I look for a band gap of 2.03 eV, within 0.07 eV, among 9 crystals that contain indium. The calculations are done with HSE06 in VASP 6.6.1, one crystal at a time.

From earlier calculations I already know the volume per atom of each candidate:

| candidate | structure | volume per atom (Å³) |
|---|---|---|
| InAuS2 | R-3m | 23.949 |
| ScInS2 | R-3m | 22.771 |
| InCd2CuSe4 | I-42m | 26.906 |
| InCd2AgSe4 | I-42m | 28.644 |
| AgInTe2 | I-42d | 34.189 |
| Al3Ga2InAs6 | P3m1 | 23.708 |
| Zn2InPN4 | I-4 | 11.556 |
| InGaZnO4 | R3m | 11.715 |
| YSc2InN4 | P2/m | 12.436 |

Earlier results for crystals that contain indium show that those with a larger volume per atom mostly have a smaller band gap. I use this to guide my choice.

To begin, I calculate InGaZnO4 and obtain a band gap of 3.01 eV. Too high, then. I move to ScInS2, whose volume per atom is larger at 22.771 Å³, and get 0.83 eV. The result is too low. The next candidate should have a smaller volume per atom, so I take YSc2InN4, with 12.436 Å³, and obtain 1.86 eV. I was aiming for 2.03 eV. By the guiding rule and what I have computed, the volume per atom of the crystal I am after should lie between 11.715 Å³ and 12.436 Å³. None of the remaining candidates sits in that interval, so I end the search. The closest was YSc2InN4, at 1.86 eV.